The task is to find, among 9 crystals that contain phosphorus, a crystal with an estimated Vickers hardness of 4.58 GPa give or take 0.50 GPa. We work through the candidates one by one, using PET-OMAD-S in UPET. The table below gives the mean nearest-neighbour distance for each candidate, taken from earlier calculations.

| candidate | mean nearest-neighbour distance (Å) |
|---|---|
| Al3GaIn8P12 (P1) | 2.44 |
| Ga7As5P2 (R3m) | 2.41 |
| Ga7BP8 (Pm) | 2.23 |
| B3PN2 (I-4m2) | 1.66 |
| B4SbP3 (P-43m) | 2.01 |
| Al4GaInAs2P4 (C2) | 2.40 |
| In2AsP (F-43m) | 2.57 |
| Al2In4Sb2AsP3 (Cm) | 2.52 |
| AlGa2As2P (I-4m2) | 2.41 |

We can use what earlier results tell us about crystals that contain phosphorus. In these, the ones with a larger mean nearest-neighbour distance mostly have a lower estimated Vickers hardness, and this steers the search. First up is B3PN2. Its estimated Vickers hardness is 35.27 GPa. That is too high, so next we take a crystal with a larger mean nearest-neighbour distance: Al2In4Sb2AsP3, whose mean nearest-neighbour distance is 2.52 Å. It gives 3.91 GPa. Joining the last two results with a straight line points to a mean nearest-neighbour distance of about 2.50 Å. Among the remaining crystals, Al3GaIn8P12 is closest with 2.44 Å. It yields 4.99 GPa. That makes this crystal the one we wanted, and the search is done.